## Finding the biaxial strain in the (0001) plane that gives SiGe (wurtzite) its target maximum zone-centre phonon frequency without LO shift

The question for SiGe (wurtzite) is at which biaxial strain in the (0001) plane its maximum zone-centre phonon frequency without LO shift reaches 315.04 cm⁻¹, within 2.00 cm⁻¹. We answer it with MACE-MPA-0 calculations in MACE. The settings available for runs are 0, +1.2, +2.4 and +3.6 %, and only those.

We start at 0 % and get 319.74 cm⁻¹. Run one was already at the end of the range, and the value was too high. That leaves one direction to go, so the next run used +2.4 %. Result: 297.17 cm⁻¹.

The runs at 0 % and +2.4 % fall on either side of the target. A run at +1.2 %, between the two, gives 307.36 cm⁻¹. The search ends without a match. 0 % and +1.2 % are neighbouring settings whose results bracket 315.04 cm⁻¹, yet both miss the tolerance. Best available: 0 %, with 319.74 cm⁻¹. Interpolating linearly between them gives about +0.5 %.